Search among crystals with the half-Heusler structure that contain silicon for a target elastic constant C44

The aim is to find, among 10 crystals with the half-Heusler structure that contain silicon, one with an elastic constant C44 of 47.77 GPa, within 3.00 GPa. Candidates are calculated one by one with PBEsol in GPAW.

The formation energy of each candidate is known from previous calculations:

| candidate | formation energy (eV/atom) |
|---|---|
| VNiSi | -0.3620 |
| TaNiSi | -0.3786 |
| VCoSi | -0.6046 |
| HfNiSi | -0.8450 |
| VWSi | 0.5688 |
| VRuSi | -0.2391 |
| NiCuSi | -0.1283 |
| HfCoSi | -0.6107 |
| NiSiGe | -0.3044 |
| CoMoSi | -0.2524 |

For crystals with the half-Heusler structure that contain silicon, previous results link a higher formation energy to a lower elastic constant C44 in most cases, which informs the next choice. The first candidate is TaNiSi, with a calculated elastic constant C44 of 81.12 GPa. The value is above the target, so NiCuSi comes next. Its formation energy, -0.1283 eV/atom, is higher, and its result is 20.31 GPa. From the last two points, a linear estimate points to a formation energy of roughly -0.2413 eV/atom. VRuSi, with -0.2391 eV/atom, is the nearest candidate left. Its result is 45.84 GPa. The target value 47.77 GPa is met by this crystal, and the search stops.